# Search for a specified Debye temperature in crystals of space group P4/mmm that contain ruthenium

The aim is to find, among 8 crystals of space group P4/mmm that contain ruthenium, one whose Debye temperature equals 382.80 K within 7.00 K. Candidates are calculated one at a time with MACE-MPA-0, using MACE. For each candidate, the volume per atom from earlier calculations is given below.

```
candidate  volume per atom (Å³)
Ba2HfRuO6                 14.21
Nb2CoRu                   15.36
Ba2ZrRuO6                 14.49
Al2RhRu                   13.55
Ba2TiRuO6                 13.30
Nb2AgRu                   17.03
Ni3RuSi8                  13.86
Ti2NbRu3                  15.04
```

The choice of candidates follows a trend from earlier results for crystals of space group P4/mmm that contain ruthenium: a larger volume per atom mostly comes with a lower Debye temperature. The first candidate is Ba2ZrRuO6, with a calculated Debye temperature of 472.77 K. Being above the target, the result calls for a larger volume per atom. The next candidate, Nb2CoRu at 15.36 Å³, gives 293.91 K. The linear estimate from the last two results places the target near a volume per atom of 14.93 Å³. The closest remaining candidate is Ti2NbRu3, at 15.04 Å³, which yields 381.57 K. With a result matching 382.80 K, this crystal is the one sought, identified after three runs.